**Screening films that contain cadmium for a wanted ionisation energy**

The question is which of 14 films that contain cadmium reaches an ionisation energy of 4.83 eV, to within 0.08 eV. Each candidate is calculated in turn using PBEsol in VASP.

Earlier calculations provide the mean nearest-neighbour distance of each candidate, as listed below.

\begin{tabular}{lrrr}
\hline
candidate & crystal structure & film & mean nearest-neighbour distance (Å) \\
\hline
MgCd2O3(11-20) & P3m1 & 3.4 Å & 1.968 \\
CaCd2Sb2(10-11) & – & 7 Å, Ca at the surface & 2.924 \\
SrCd2SbP(11-20) & P3m1 & 4.5 Å & 2.721 \\
MgCdSnO4(010) & – & 10 Å, Mg at the surface & 2.051 \\
Zn4CdSe5(100) & I-4m2 & 4.0 Å & 2.388 \\
HgCdTe2(110) & Pmc2\_1 & 11.9 Å & 2.771 \\
Cd2SnO4(010) & Pbam & 5.0 Å & 2.093 \\
CdHg2Te3(010) & Imm2 & 20.8 Å & 2.793 \\
Mg3ZnCd2Te6(010) & Cm & 13.6 Å & 2.709 \\
Cd2Pb3Te2S3(11-20) & R3m & 8.4 Å & 2.692 \\
ZnCdSeS(010) & Pmc2\_1 & 21.1 Å & 2.408 \\
SrCd2As2(10-11) & P-3m1 & 10.2 Å & 2.752 \\
Al2CdSnSb4(010) & Cm & 4.5 Å & 2.668 \\
MgCd2S3(010) & Imm2 & 12.2 Å & 2.454 \\
\hline
\end{tabular}

Earlier results for films that contain cadmium show that those with a larger mean nearest-neighbour distance mostly have a lower ionisation energy. This was used to guide the choice of the next candidate. We start with ZnCdSeS(010), which gives an ionisation energy of 5.63 eV. The result is above the target, so we choose a crystal with a larger mean nearest-neighbour distance, namely SrCd2As2(10-11) (2.752 Å). It gives 3.88 eV. From a straight line through the last two results, the target should lie at a mean nearest-neighbour distance of about 2.565 Å. Al2CdSnSb4(010), at 2.668 Å, is the nearest of those left and gives 4.98 eV. A straight line through the last two results suggests a mean nearest-neighbour distance near 2.679 Å. Of those remaining, Cd2Pb3Te2S3(11-20) (2.692 Å) is closest, and it gives 4.85 eV. The result matches the target of 4.83 eV within the tolerance, so this crystal is the one sought.